# Selection of crystals that contain selenium by minimum direct gap

To find which of 9 crystals that contain selenium came to a minimum direct gap of 0.62 eV, within 0.07 eV, candidates were calculated singly in VASP with PBE+D4. The following table lists the volume per atom of every candidate, as obtained in earlier calculations.

| candidate | structure | volume per atom (Å³) |
|---|---|---|
| ZnSe | P4/nmm | 21.69 |
| CdSe | zinc blende | 28.72 |
| Na6Se2ClO8F | Fm-3m | 15.74 |
| Cd3SeS2 | C2 | 22.00 |
| GaInSe3 | R3m | 25.28 |
| Hg3SeS2 | C2 | 24.58 |
| Cd2TeSe | P-4m2 | 31.54 |
| Al2SeS | P-6m2 | 22.84 |
| ZnCdSe2 | P-4m2 | 25.58 |

The choice of candidates followed earlier results for crystals that contain selenium, in which a larger volume per atom mostly came with a smaller minimum direct gap.

The calculation for Cd2TeSe, the starting candidate, gave 0.49 eV. Too low. The search moved to a smaller volume per atom and chose CdSe, at 28.72 Å³, which gave 0.57 eV. The search ended here, since this was the crystal that had been sought.